Among 12 crystals that contain tungsten, we search for one with a volume per atom of 20.50 Å³ within 0.20 Å³, calculating each candidate separately with PBE+D3(BJ) in VASP.

For every candidate, the mean atomic mass is known in advance:

```
candidate  structure  mean atomic mass (u)
WMoS4           Pmmn                  68.0
ZrWTeS3         P3m1                  83.1
NbWSe2S2          Pm                  83.1
ZrWSe3S         P3m1                  90.7
WSnTe3Se        P3m1                 127.4
WMoC2O2           Cm                  56.0
TaWMo2Se8         Cm                  99.0
WMoTeSe2S         Pm                  99.6
ZrWSe4          P2/m                  98.5
NbWBr2N2          Cm                  77.4
TiVWMoS8        Pmm2                  52.9
WMo3S8          Cmcm                  60.7
```

Earlier results for crystals that contain tungsten show that those with a higher mean atomic mass mostly have a larger volume per atom. This guides the choice of the next candidate.

1. The first candidate is NbWBr2N2, whose volume per atom comes out as 16.33 Å³.
2. As the value falls short of the target, the next candidate should have a higher mean atomic mass. This is WMoTeSe2S, at 99.6 u, which gives 20.46 Å³.

Since this crystal meets the target, the search is complete after two runs.